# Search over thickness of a film with (110) faces for the mean nearest-neighbour distance of InAlN2 (I-42d)

Goal: find the thickness of a film with (110) faces at which InAlN2 (I-42d) has a mean nearest-neighbour distance of 1.889 Å, within 0.002 Å. We use PBEsol calculations in Quantum ESPRESSO. The data set covers 5, 6.6, 8.3 and 10 Å and no other settings.

Run 1 is at 10 Å. The result is 1.922 Å. At the end setting of the first run, the value was too high. So the search can only move one way. 8.3 Å comes next, with a result of 1.917 Å. Moving further in the same direction, we run at 5 Å. This gives 1.890 Å. This matches the target of 1.889 Å within the tolerance. The search stops after three runs.